Which of 13 crystals that contain sulfur has a maximum zone-centre phonon frequency without LO shift of 411.21 cm⁻¹, within 20.00 cm⁻¹? The maximum zone-centre phonon frequency without LO shift is calculated for one candidate at a time, with PBE+D3(BJ) in VASP.

The mean atomic mass of each candidate is already known. It is listed below.

```
candidate	mean atomic mass (u)
HfMoS4 (P-6m2)	67
Be3CS (P3m1)	14
Re2Se3S (P-3m1)	107
GaS (R3m)	51
TiS3 (P2_1/m)	36
GeSnS4 (P2/m)	53
ZrHf2S6 (P-3m1)	71
Ga2TeS (P-6m2)	75
P4SeS5 (Cm)	36
InS (C2/m)	73
W2Se3S (P-6m2)	106
Na2SO4 (Fddd)	20
MoS2 (P6_3/mmc)	53
```

The search was guided by earlier results for crystals that contain sulfur. In these, the maximum zone-centre phonon frequency without LO shift is mostly lower where the mean atomic mass is higher.

The first candidate is MoS2. Its maximum zone-centre phonon frequency without LO shift is 469.47 cm⁻¹.

This lies above the target. A higher mean atomic mass is needed. HfMoS4 has 67 u and gives 429.45 cm⁻¹.

This crystal is the one sought. The search needed two runs in total.